### The biaxial strain in the (010) plane that gives InBr (Cmcm) a chosen mean nearest-neighbour distance

The target is a mean nearest-neighbour distance of 3.0171 Å for InBr (Cmcm), within 0.0060 Å. The setting to vary is biaxial strain in the (010) plane. Each run uses LDA in CP2K. The settings at which a calculation may be performed are restricted to -4.5, -3, -1.5 and 0 %.

The first result is 2.9623 Å. It comes from the run at 0 %. The first run used a setting at one end of the range. Its result was too low. Only settings on one side remain. The next run uses -3 %. It gives 3.0040 Å. A linear estimate puts the target near -3.9 %. The nearest setting available is -4.5 %. There the result is 3.0326 Å. Here the search stops without success. The results for -4.5 % and -3 % lie on either side of 3.0171 Å. No setting sits between these two. Neither result falls within the tolerance. Of the two, -3 % is closer, giving 3.0040 Å. A linear estimate places the target near -3.7 %.

The table shows each run in turn. The first row is the first run made.

```
strain (%)  mean nearest-neighbour distance (Å)
0                                        2.9623
-3                                       3.0040
-4.5                                     3.0326
```